For 10 crystals that contain hafnium, the mean nearest-neighbour distance is calculated with PBEsol in VASP, candidate by candidate, until one reaches 2.112 Å within 0.020 Å. The known mean atomic mass of the candidates is as follows.

```
candidate    structure  mean atomic mass (u)
SrHf2SnO6         Pmm2                 65.93
HfSn3Se8          Pmmm                 97.20
HfCdCuSnO6          R3                 56.91
Hf8N5            P-4m2                115.23
Hf5GeN8          F-43m                 76.94
ZrHf2PdSi4          Pm                 83.37
Hf5N5O2           C2/m                 82.87
HfSiO4          Pmn2_1                 45.10
Zr2HfSiN2         Amm2                 69.51
Ba4ZrHf3S12        P-1                 78.04
```

Among crystals that contain hafnium, a higher mean atomic mass mostly goes with a larger mean nearest-neighbour distance, according to earlier results. This guides the choice of candidates.

Calculation of ZrHf2PdSi4 comes first and gives 2.528 Å. Since the value is above the target, a crystal with a lower mean atomic mass is chosen next. This is HfCdCuSnO6, at 56.91 u, and it gives 2.065 Å. A straight line through the last two results puts the target at a mean atomic mass of about 59.60 u. Of the remaining candidates, SrHf2SnO6 comes nearest, at 65.93 u, and gives 2.107 Å. This crystal is the one that was looked for, and the search ends after three runs.